Which of these 12 crystals of space group P-43m has an entropy at 298 K of 40.3 J/(K·mol of atoms), within 0.6 J/(K·mol of atoms)? We calculate the entropy at 298 K one candidate at a time with PET-OMAD-S in UPET.

Earlier calculations already give the volume per atom of each candidate, listed below.

| candidate | volume per atom (Å³) |
|---|---|
| NbCu3Se4 | 21.8 |
| Si3Sn5 | 28.8 |
| Al4SbP3 | 22.4 |
| Ga4SbP3 | 22.0 |
| In4AsP3 | 26.1 |
| In4SbP3 | 27.5 |
| Mg4Cu4Sn3Sb | 19.4 |
| Cd4Te3S | 31.7 |
| Mg4Ag3AuSb4 | 22.6 |
| Sc4Ni3PdSb4 | 19.0 |
| B4SbP3 | 12.9 |
| AlIn3P4 | 24.0 |

For crystals of space group P-43m, past results suggest that a higher entropy at 298 K usually comes with a larger volume per atom. We pick candidates with that in mind. The first candidate is Mg4Cu4Sn3Sb, and it gives 34.5 J/(K·mol of atoms). Too low. Going to a larger volume per atom, we tried Mg4Ag3AuSb4 (22.6 Å³) and got 40.5 J/(K·mol of atoms). With that, we have found the crystal we wanted, and no further candidates need checking.